The question is at which share of Y replaced by Lu the Poisson's ratio of YB2 (P6/mmm) reaches 0.142, within 0.001. This is answered by calculations with PBEsol in VASP 6.6.1. Only a fixed set of settings can be used for the runs, namely 0, 33.3, 66.7 and 100 %.

Starting at 0 %, the result is 0.146. The first run was made at an extreme of the available settings, and its result was too high. Only settings on one side therefore remain, so 66.7 % was tried next. This gave 0.137. A linear estimate from the last two runs puts the target at about 30 %. The closest setting available, 33.3 %, was used and gives 0.142. The result is close enough to the target of 0.142, and three runs were needed in total.

All runs described above are listed below in the order in which they were carried out.

```
share replaced (%)  Poisson's ratio
0                             0.146
66.7                          0.137
33.3                          0.142
```